The aim was to identify, among 13 crystals that contain iridium, a crystal whose maximum zone-centre phonon frequency without LO shift is 288 cm⁻¹ to within 10 cm⁻¹, with each candidate calculated in turn by PET-OMAD-S in UPET 0.3.1.

The table below gives the known mean atomic mass for all candidates.

```json
[
  {"candidate": "IrRuSi2", "structure": "P4/mmm", "mean atomic mass (u)": 87.36},
  {"candidate": "NiIr3", "structure": "P-6m2", "mean atomic mass (u)": 158.84},
  {"candidate": "ZrIrSi3", "structure": "I4mm", "mean atomic mass (u)": 73.54},
  {"candidate": "Mg3Ir", "structure": "P6_3/mmc", "mean atomic mass (u)": 66.28},
  {"candidate": "PtIr3", "structure": "P-6m2", "mean atomic mass (u)": 192.94},
  {"candidate": "Al6Cu2Ir", "structure": "P2/m", "mean atomic mass (u)": 53.47},
  {"candidate": "Al3Cu3Ir2", "structure": "P-6m2", "mean atomic mass (u)": 82.00},
  {"candidate": "HfIrSb", "structure": "half-Heusler", "mean atomic mass (u)": 164.16},
  {"candidate": "Al3PtRhIr", "structure": "P4mm", "mean atomic mass (u)": 95.19},
  {"candidate": "IrWMoO9", "structure": "P4mm", "mean atomic mass (u)": 51.33},
  {"candidate": "Ag6RhIr", "structure": "P-6m2", "mean atomic mass (u)": 117.79},
  {"candidate": "Sc2Ir", "structure": "I4/mcm", "mean atomic mass (u)": 94.04},
  {"candidate": "IrMoGe2", "structure": "P2_1", "mean atomic mass (u)": 108.36}
]
```

In earlier results for crystals that contain iridium, crystals with a higher mean atomic mass mostly had a lower maximum zone-centre phonon frequency without LO shift, which guides the selection here.

We began with Al3PtRhIr, whose maximum zone-centre phonon frequency without LO shift comes out as 377 cm⁻¹.

Being too high, this led us to a candidate with a higher mean atomic mass, namely Ag6RhIr (117.79 u), for which the calculation gives 210 cm⁻¹.

On a linear estimate, the target should be met at a mean atomic mass near 107.23 u. IrMoGe2, with a mean atomic mass of 108.36 u, is the nearest of the remaining crystals and gives 295 cm⁻¹.

This matches the target of 288 cm⁻¹ within the tolerance, so this crystal is the one in question.